Goal: the thickness of a hydrogen-capped film with (110) faces where C (diamond)'s band gap comes to 2.167 eV, within 0.030 eV. Calculations are done with PBE in GPAW 26.7.0. All structures had been relaxed with PBEsol first. That is a different method from the one used here. Runs are possible only at 3.8, 5, 6.3 and 7.5 Å.

The calculation at 3.8 Å comes first. It gives 2.744 eV. The first run sat at an end of the range. Its value was too high. So only the settings on one side are left. We try 6.3 Å next and get 2.259 eV. The last step went the right way, but not far enough. The next run is at 7.5 Å, further on. It gives 2.148 eV. That is close enough. The search took three runs.